A wanted formation energy within a set of crystals that contain magnesium

Which of these 11 crystals that contain magnesium has a formation energy of -1.22 eV/atom, within 0.08 eV/atom? We calculate the formation energy with MACE-MPA-0+D3(BJ) in MACE 0.3.16, one candidate at a time.

Here are the candidates together with their known mean atomic mass.

| candidate | mean atomic mass (u) |
|---|---|
| MgSiO3 (C2/m) | 20.1 |
| MgZnSn2O6 (R3) | 42.3 |
| Mg3BeO4 (P3m1) | 18.2 |
| Mg4ZrTiO8 (C2/m) | 26.0 |
| LiMg2AlSe4 (I-42m) | 49.8 |
| Mg3H4O5 (P-3m1) | 13.1 |
| MgZnAl4O8 (F-43m) | 23.3 |
| Mg2GeO4 (I-42d) | 26.5 |
| Mg4TeSe3 (Cm) | 57.7 |
| Sr3MgNb2O9 (P-3m1) | 41.1 |
| Mg2Ga2Te2S3 (P-3m1) | 59.9 |

Earlier results for crystals that contain magnesium show that those with a higher mean atomic mass mostly have a higher formation energy. We use this to guide the choice.

1. Our first calculation is for Mg4ZrTiO8, with a result of -3.11 eV/atom.
2. Since we are below the target, we move to a higher mean atomic mass. The candidate is Mg2Ga2Te2S3 (59.9 u), and it gives -0.95 eV/atom.
3. A linear estimate from the last two results points to a mean atomic mass near 55.7 u. The closest remaining candidate is Mg4TeSe3 (57.7 u), which gives -1.13 eV/atom.
4. Since we are above the target, we move to a lower mean atomic mass. The candidate is LiMg2AlSe4 (49.8 u), and it gives -1.18 eV/atom.

That is within the tolerance, so this crystal is the one we wanted.